At which pressure does the density of SnSiO4 (C2) reach 4.556 g/cm³, within 0.060 g/cm³? We answer this with LDA calculations in VASP 6.6.1. We can run the calculation only at 0, 1.5, 3 and 6 GPa.

We start the search at 1.5 GPa, which gives 3.667 g/cm³. The value so far is too low. Since pressure raises the density, the next run moves to 6 GPa, which gives 4.575 g/cm³.

This meets the target 4.556 g/cm³ within the tolerance and ends the search after two runs. The runs, interpolated, give 4.556 g/cm³ exactly at about 5.91 GPa.